Hunting for a particular band gap among crystals of space group F-43m

Calculations with PBE0 in PySCF 2.15.1, made one candidate at a time, are used to find which of 8 crystals of space group F-43m reaches a band gap of 8.927 eV, within 0.200 eV. Before any of these values were calculated, the structures were relaxed using PBEsol.

The mean atomic mass of each candidate is already known, and is listed below.

| candidate | mean atomic mass (u) |
|---|---|
| Li5SbO | 24.6 |
| Li2CuSb | 49.8 |
| HfSiO4 | 45.1 |
| SiCO4 | 17.3 |
| ZrSiO4 | 30.6 |
| Li5BiO | 37.1 |
| TiSiO4 | 23.3 |
| SnSiO4 | 35.1 |

Previous results for crystals of space group F-43m suggest a useful rule: where the mean atomic mass is higher, the band gap is mostly smaller. The search makes use of this.

The first candidate is Li2CuSb, with a band gap of 1.454 eV. Since the value is below the target, a crystal with a lower mean atomic mass comes next. Li5SbO, whose mean atomic mass is 24.6 u, yields 2.041 eV. The result falls short, pointing to a crystal with a lower mean atomic mass. We take SiCO4, at 17.3 u, and obtain 9.011 eV. This crystal is the one the search set out to find.